I looked for the pressure at which TaNbO5 (P2_1/m) has a lattice parameter b of 3.736 Å, allowing 0.004 Å either way, and used PET-OMAD-S in UPET 0.3.1 for every run. The settings are limited to 0, 4, 8 and 16 GPa, so any run has to use one of them.

The first run, at 0 GPa, gave 3.824 Å. The current value is too high. Pressure usually shortens the lattice parameters, so I chose 4 GPa as the next setting. It gave 3.798 Å.

A straight line through the last two runs reaches the target at about 13.5 GPa. The nearest setting available is 16 GPa, and it gave 3.735 Å. Since this lies within the tolerance, no further runs were needed. The search took three runs in total.